Which of 12 films with (001) faces has an ionisation energy of 7.63 eV, within 0.20 eV? We calculate the ionisation energy for one candidate at a time, with r2SCAN in the unnamed code.

For each candidate, earlier calculations provide the mean nearest-neighbour distance. The following table collects them.

\begin{tabular}{lrrr}
\hline
candidate & crystal structure & film & mean nearest-neighbour distance (Å) \\
\hline
MgTe(001) & rock salt & 11.9 Å & 2.8739 \\
KNa2SbS4(001) & I-42m & 11.7 Å & 2.5899 \\
CaBr2(001) & rutile & 6.6 Å & 2.7993 \\
GaBiO3(001) & Pcca & 5.0 Å & 2.0292 \\
SnO2(001) & Pbcn & 7.9 Å & 2.0128 \\
LaRhO3(001) & Pnma & 10.9 Å & 2.0901 \\
Mg3Zn2O5(001) & Immm & 22.7 Å & 2.0793 \\
LiAgF4(001) & P2\_1/c & 4.0 Å & 1.8738 \\
LuGaO3(001) & C2/m & 11.9 Å & 1.8955 \\
CuWO4(001) & P2/c & 10.0 Å & 1.8296 \\
Li2O(001) & Pnma & 8.7 Å & 1.8836 \\
SiO2(001) & P4\_12\_12 & 21.1 Å & 1.5994 \\
\hline
\end{tabular}

We choose the next candidate with a rule from earlier results. For films with (001) faces, the ionisation energy is mostly lower when the mean nearest-neighbour distance is larger. We start with CaBr2(001). The result is 6.48 eV. This is too low. So we pick a crystal with a smaller mean nearest-neighbour distance: KNa2SbS4(001), with 2.5899 Å. It gives 6.44 eV. This goes against our guide. The result for KNa2SbS4(001) is further from the target. Clearly the mean nearest-neighbour distance does not decide everything. The search goes on. To raise the value, we try Mg3Zn2O5(001), with a mean nearest-neighbour distance of 2.0793 Å, which is smaller. It returns 5.93 eV. The rule of thumb did not work for Mg3Zn2O5(001). Its result lies further from the target. The mean nearest-neighbour distance is only part of the story. We go on. To bring the value up I need a smaller mean nearest-neighbour distance, so I calculate SiO2(001) (1.5994 Å) and find 8.35 eV. A linear estimate through the two most recent results gives a mean nearest-neighbour distance of about 1.7422 Å. Of the candidates still available, CuWO4(001) lies nearest at 1.8296 Å, and its result is 7.69 eV. So this is the crystal we were looking for.